The task is to find which of 11 crystals that contain magnesium has a band gap of 2.1 eV, within 0.1 eV. The band gap is computed with PBE in VASP, one candidate at a time. Previous calculations provide the mean nearest-neighbour distance for every candidate:

| candidate | structure | mean nearest-neighbour distance (Å) |
|---|---|---|
| Mg6Se5S | P3m1 | 2.557 |
| MgZnIn4S8 | F-43m | 2.501 |
| MgBeO2 | Cm | 1.747 |
| Mg3Zn5O8 | Cm | 1.967 |
| Mg2Zn2TeSe3 | Fmm2 | 2.549 |
| Mg2Zn4SeS5 | P3m1 | 2.394 |
| Li3Mg2In2Ni | P-4m2 | 2.781 |
| MgW2 | cubic Laves | 2.842 |
| K2Mg2BiSb | P4mm | 3.204 |
| Mg2Bi | P6/mmm | 3.110 |
| Mg2Zn3O5 | C2/m | 2.127 |

Earlier results for crystals that contain magnesium show that those with a larger mean nearest-neighbour distance mostly have a smaller band gap. We use this to guide the choice of the next candidate.

First up is Mg2Zn3O5, with a calculated band gap of 1.6 eV. The result falls short, so we pick Mg3Zn5O8, with a smaller mean nearest-neighbour distance of 1.967 Å. Its result is 1.7 eV. That is below the target, so the next candidate should have a smaller mean nearest-neighbour distance: MgBeO2, whose mean nearest-neighbour distance is 1.747 Å. It gives 4.3 eV. Based on the results so far and the rule used to guide the search, the crystal we want should have a mean nearest-neighbour distance between 1.747 Å and 1.967 Å. None of the remaining untried candidates falls in that range. The closest result was that of Mg3Zn5O8, at 1.7 eV.